## Selecting one of the crystals of three elements by its minimum direct gap

The search looks among 9 crystals of three elements for one with a minimum direct gap of 3.58 eV, to within 0.20 eV. Candidates are calculated one after the other with GLLB-SC in GPAW. Before these calculations, the structures were relaxed with a different method, PBEsol.

Already available for all candidates is the mean atomic mass, listed here:

```
candidate,structure,mean atomic mass (u)
MgCd2Te3,P3m1,105.3
Si3GeSn2,I-4m2,65.7
ZrP2S6,Fdd2,38.4
Si7Ge8Sn,P-4m2,56.0
CdPtF6,R-3,52.7
MgGeO3,C2/m,29.0
TaAlO4,I4_1/amd,45.3
Ca4Sb2O,I4/mmm,60.0
Al7GaN8,Pm,23.2
```

Earlier results for crystals of three elements show that those with a higher mean atomic mass mostly have a smaller minimum direct gap. This guides the choice of the next candidate.

For the first candidate, Si7Ge8Sn, the result is 0.58 eV. That is too low, so a crystal with a lower mean atomic mass comes next: Al7GaN8, whose mean atomic mass is 23.2 u. It gives 5.94 eV. Joining the last two results with a straight line points to a mean atomic mass of roughly 37.6 u. Of those left, ZrP2S6, at 38.4 u, is nearest. It gives 3.66 eV. This is the crystal the search was looking for, found after three runs.